Searching among boron-doped crystals that contain nitrogen for a target change in volume per atom

Looking for a change in volume per atom of −2.586 % within 0.100 % among 12 boron-doped crystals that contain nitrogen, calculating one candidate at a time with SevenNet-l3i5 in SevenNet.

The table below gives the distance to the site's neighbours of each candidate, taken from earlier calculations.

```
candidate	crystal structure	defect	mean distance to neighbours (Å)
Zr4HfC2N3	Cm	B-doped, cell of 30 atoms	2.344
Y2Si3N4O3	P-42_1m	B-doped, cell of 48 atoms	1.598
Ta2CN	Cmc2_1	B-doped, cell of 32 atoms	2.298
HfNbCN	P-6m2	B-doped, cell of 32 atoms	2.310
ZrSi2Ge2SnN8	Pm	B-doped, cell of 42 atoms	1.632
Nb3AlCN3	Pmm2	B-doped, cell of 32 atoms	2.173
TaNb2CN2	C2	B-doped, +2.4% biaxial strain in the (100) plane, cell of 24 atoms	2.301
NbMoCN	P3m1	B-doped, cell of 36 atoms	2.246
Ti2CN	R-3m	B-doped, cell of 28 atoms	2.184
Ge2SiN4	P2_1/m	B-doped, cell of 28 atoms	1.620
HfTiCN	R3m	B-doped, cell of 28 atoms	2.267
Zr3CN2	I4/mmm	B-doped, cell of 30 atoms	2.357
```

Earlier work on boron-doped crystals that contain nitrogen suggests a rule of thumb: where the distance to the site's neighbours is larger, the change in volume per atom is mostly larger too. We follow it here.

The first run is B-doped TaNb2CN2, giving 0.428 %. Too high, so we chose B-doped ZrSi2Ge2SnN8, with a smaller distance to the site's neighbours of 1.632 Å. It gives −2.540 %. So this crystal is the one the search was after. Done after two runs.